Question: what biaxial strain in the (010) plane gives GaAlN2 (Pm) a minimum direct gap of 2.470 eV, within 0.030 eV? Runs at several settings with PBEsol in VASP answer it. Only the following settings can be run: -2.4, -1.2, 0, +1.2 and +2.4 %.

The first run, at 0 %, gives 2.926 eV. That is higher than wanted, but from one run the direction is unclear. A run at -2.4 % gives 3.056 eV. The value moved further from the target, so the next setting, +1.2 %, lies on the other side. It gives 2.701 eV. A straight line through the last two runs reaches the target at about +3.5 %. The nearest available setting is +2.4 %, which gives 2.465 eV. That is close enough to the target 2.470 eV, and the search ends after four runs.

The table below lists all runs described above, in the order in which they were made.

| strain (%) | minimum direct gap (eV) |
|---|---|
| 0 | 2.926 |
| -2.4 | 3.056 |
| 1.2 | 2.701 |
| 2.4 | 2.465 |